What share of Ga replaced by Sc brings the lattice parameter c of AlGa3In2N6 (Cm) to 8.09 Å? We accept anything within 0.01 Å and find it with PBE calculations in CP2K. The list of possible settings is short: 0, 33.3, 66.7 and 100 %. Nothing outside that list can be run.

A first run at 0 % gives 7.89 Å.

Starting at the edge of the available settings gave a value below what we want. Nothing lies past that edge, so the search can only continue inward, with 66.7 %. That run gives 8.04 Å.

Putting a straight line through the last two results puts the target at roughly 89 %. The closest setting is 100 %, and there we get 8.10 Å.

That is within the tolerance of the target, so the search ends here.